Picking from films with (001) faces by ionisation energy

Candidates are 12 films with (001) faces. Want ionisation energy at 7.13 eV, within 0.20 eV. r2SCAN in the unnamed plane-wave code, one at a time.

Below is the mean nearest-neighbour distance for every candidate, taken from earlier calculations.

| candidate | crystal structure | film | mean nearest-neighbour distance (Å) |
|---|---|---|---|
| Li2O(001) | Pnma | 8.7 Å | 1.884 |
| Ba2SrS3(001) | Immm | 13.2 Å | 3.041 |
| CuAgCl2(001) | – | 11 Å, Cu at the surface | 2.472 |
| MgSiO3(001) | C2/m | 5.6 Å | 1.681 |
| Zn2CuAs2O8(001) | P-1 | 12.6 Å | 1.745 |
| BaO(001) | rock salt | 13.7 Å | 2.654 |
| KAgSiO3(001) | C2/c | 7.5 Å | 1.876 |
| Li2SO4(001) | P2_1/c | 7.9 Å | 1.595 |
| ZnSb(001) | Pbca | 12.1 Å | 2.599 |
| TiO2(001) | I4_1/amd | 19.4 Å | 1.932 |
| TaInO4(001) | P2/c | 10.3 Å | 1.937 |
| ScVO4(001) | I4_1/a | 7.9 Å | 1.786 |

We pick using a trend seen before in films with (001) faces. Those with a larger mean nearest-neighbour distance mostly have a lower ionisation energy. The trend is not assumed beyond films with (001) faces.

Began with ZnSb(001), which gives 4.70 eV. Under target, so smaller mean nearest-neighbour distance next. Candidate TiO2(001), mean nearest-neighbour distance 1.932 Å. Result: 6.46 eV. From the last two results, a straight line points to a mean nearest-neighbour distance of about 1.678 Å. Ran MgSiO3(001) (1.681 Å): 6.66 eV. Too low a result points to a smaller mean nearest-neighbour distance, and Li2SO4(001), at 1.595 Å, is calculated next, yielding 7.28 eV. This crystal is the one we wanted. Search done after four runs.